To find which of 16 crystals of four elements reaches a transverse speed of sound of 2.311 km/s, to within 0.090 km/s, the candidates go through SevenNet-l3i5 calculations in SevenNet one at a time.

Each candidate's mean nearest-neighbour distance has been calculated before. The values are as follows.

| candidate | structure | mean nearest-neighbour distance (Å) |
|---|---|---|
| Ba2TiTaO6 | P4/mmm | 2.1877 |
| HfSi2SnO8 | P-1 | 1.8318 |
| Al4GaBi3O12 | R3 | 1.9831 |
| Al3GaSb2As2 | Pmm2 | 2.5654 |
| Al2GaInSb4 | R3m | 2.7102 |
| ScAlIn2O6 | R-3 | 1.9979 |
| Sc2GaInO6 | P-6m2 | 2.0548 |
| ZrTi2Pb3O9 | P-3m1 | 2.1088 |
| Al2GaB3N6 | P3m1 | 1.6730 |
| Sr3ZrNb2O9 | P-3m1 | 2.2199 |
| Ga3InCd2O8 | R-3m | 2.0728 |
| Ta3VCN3 | P3m1 | 2.1833 |
| Ca2TaBiO6 | P2_1/c | 2.1220 |
| Ba2MnHgO4 | P4/mmm | 2.2766 |
| BaSrNF | R3m | 2.6953 |
| CoNiAu2Sn4 | C2/m | 2.6411 |

A pattern from earlier results for crystals of four elements helps here: those whose mean nearest-neighbour distance is larger mostly have a transverse speed of sound that is lower.

1. We begin with Sr3ZrNb2O9. Its transverse speed of sound comes out as 3.460 km/s.
2. That is too high, so the next candidate should have a larger mean nearest-neighbour distance: CoNiAu2Sn4, at 2.6411 Å. It gives 1.547 km/s.
3. A linear estimate from the last two results points to a mean nearest-neighbour distance near 2.4729 Å. The closest remaining candidate is Al3GaSb2As2, with 2.5654 Å, and its result is 2.361 km/s.

The value lies within the tolerance, which makes this crystal the answer to the search.